The aim is the pressure at which the volume per atom of Al2InSb3 (P3m1) comes to 29.2 Å³, within 0.1 Å³. The runs use MACE-MPA-0+D3(BJ) in MACE. Calculations are available only at 0, 1.5, 3 and 4.5 GPa.

At 0 GPa, the first run yields 30.7 Å³.

The current value is too high, and pressure lowers the volume per atom. This points to 3 GPa as the next setting. It gives 29.2 Å³.

That result meets the target of 29.2 Å³ within the tolerance. The search stops after two runs.